Target: a Poisson's ratio of 0.3490 for PbF2 (fluorite), within 0.0020. The share of Pb replaced by Ba is varied, and each run is calculated with PBEsol in VASP 6.6.1. Only the settings 0, 25, 50, 75 and 100 % are accessible to the calculations.

The first run, at 50 %, gives 0.3414.
Since the value is too low and one point gives no direction, 25 % is tried next, giving 0.3501.
This lies within the tolerance, and the search is complete.